Crystals that contain nitrogen with a chosen density

Question: which of 9 crystals that contain nitrogen has a density of 6.6 g/cm³, within 0.1 g/cm³? The density is calculated with PET-OMat-S in UPET, one candidate at a time. The mean atomic mass is known for all of them. It is listed below.

```json
[
  {"candidate": "HfGe2N4 (Pm)", "mean atomic mass (u)": 54.25},
  {"candidate": "YIn5N6 (C2/m)", "mean atomic mass (u)": 62.25},
  {"candidate": "Ta3CN2 (Ima2)", "mean atomic mass (u)": 97.15},
  {"candidate": "Si3Ge2SnN8 (Cm)", "mean atomic mass (u)": 32.88},
  {"candidate": "Ti4SiN3 (P6_3/mmc)", "mean atomic mass (u)": 32.70},
  {"candidate": "Y2Sc2Ga2InN7 (Imm2)", "mean atomic mass (u)": 44.29},
  {"candidate": "GaIn3SbN3 (Pm)", "mean atomic mass (u)": 72.25},
  {"candidate": "Mg2VBiN4 (I-4m2)", "mean atomic mass (u)": 45.57},
  {"candidate": "Sc3AlInN5 (Cm)", "mean atomic mass (u)": 34.67}
]
```

Earlier data on crystals that contain nitrogen help here. Those with a higher mean atomic mass tend to have a higher density. So the mean atomic mass points to the next candidate.

The search begins with HfGe2N4, whose density is 6.4 g/cm³. The value falls short. The choice moves to a higher mean atomic mass: GaIn3SbN3, at 72.25 u. It gives 6.5 g/cm³. The result is within the tolerance. The search ends with this crystal.